The aim was to find the biaxial strain in the (001) plane at which VC (rock salt) has a volume per atom of 8.435 Å³, to within 0.030 Å³, using PBEsol calculations in Quantum ESPRESSO. Calculations are available only at -2, -1, 0, +1 and +2 %, so the answer is limited to these settings.

A first calculation at 0 % yields 8.715 Å³. So far the result is too high. Because stretching a crystal usually gives it more volume, the search continued with -1 % and obtained 8.575 Å³. The last two runs, joined by a straight line, suggest roughly -2.0 %, and the nearest setting we could use, -2 %, yields 8.438 Å³. This lies within the tolerance around the target of 8.435 Å³, so the search ends after three runs.